Using VASP with LAK, candidates from 13 crystals that contain tantalum are calculated one by one until the effective electron mass matches 2.3 mₑ within 0.1 mₑ. Structures were not relaxed with the method used here but earlier, with PBE. Earlier calculations give the minimum direct gap of each candidate, listed in the table below.

```
candidate,structure,minimum direct gap (eV)
KLiTa2O6,Pmm2,2.971
TaSbO5,I4mm,2.373
ScTiTaO6,P4_2nm,2.910
TaPb2SbS6,C2/m,0.717
TaNbAl2O8,I-4,3.601
Sc2TaNbO8,C2,4.230
Lu2TaNbO8,C2,4.329
LuScTa2O8,Imm2,4.056
TiTaGaO6,P4_2nm,2.458
ScTaSn2O6,Pmm2,2.603
TaCd2BiO6,R-3,2.527
Na2TaNbO6,R3,3.288
LuScTa2O8,I-4,4.769
```

The choice is guided by earlier results for crystals that contain tantalum, where a larger effective electron mass is mostly found together with a larger minimum direct gap.

The first candidate is TaPb2SbS6, with an effective electron mass of 0.3 mₑ.

The result is too low, so the search moves to a larger minimum direct gap. For ScTaSn2O6, with 2.603 eV, the value is 0.4 mₑ.

That is too low, so the next candidate should have a larger minimum direct gap: Lu2TaNbO8, with 4.329 eV. It gives 3.1 mₑ.

Taking a straight line through the last two points, the target falls at a minimum direct gap of about 3.818 eV. Nearest among the rest is TaNbAl2O8 at 3.601 eV, giving 3.3 mₑ.

The result for TaNbAl2O8 moved away from the target, against the rule of thumb, so minimum direct gap is not all that counts. The search goes on. With the value above the target, ScTiTaO6 is chosen for its smaller minimum direct gap of 2.910 eV. It yields 2.3 mₑ.

This crystal matches the target of 2.3 mₑ within the tolerance, so it is the one we were looking for.